The question here is which of 12 crystals that contain iron has a minimum direct gap of 1.77 eV, within 0.04 eV. The minimum direct gap is calculated with PBEsol in SIESTA, one candidate at a time.

We already have the mean nearest-neighbour distance of each candidate from earlier calculations. I have listed them here:

```
candidate,mean nearest-neighbour distance (Å)
TaFeSb (half-Heusler),2.5551
NaFeO2 (P4_12_12),1.9780
Mg2FeH6 (Fm-3m),1.7050
BiFeO3 (R3c),2.0268
SrMg2FeH8 (P-3m1),1.7711
FeSe2 (Pnnm),2.3541
NbFeSb (half-Heusler),2.5593
TaAlFe2 (Heusler),2.5388
VFeSb (half-Heusler),2.4875
NaFeN (P6_3mc),2.0426
Sr2FeH6 (Fm-3m),1.8271
FeP2 (Pnnm),2.2172
```

For crystals that contain iron, earlier results suggest that the mean nearest-neighbour distance and the minimum direct gap mostly move in opposite directions: a larger mean nearest-neighbour distance tends to mean a smaller minimum direct gap. I chose the candidates with this in mind.

1. I started with TaAlFe2, which gave 0.25 eV.
2. Too low, so the search moved to a smaller mean nearest-neighbour distance. The next candidate, SrMg2FeH8 with 1.7711 Å, gave 1.69 eV.
3. Drawing a straight line through the last two results, the target should lie near a mean nearest-neighbour distance of 1.7284 Å. The closest remaining candidate is Mg2FeH6 (1.7050 Å), which gave 1.75 eV.

That matches the target of 1.77 eV within the tolerance, so this is the crystal I was looking for. It took three runs to find it.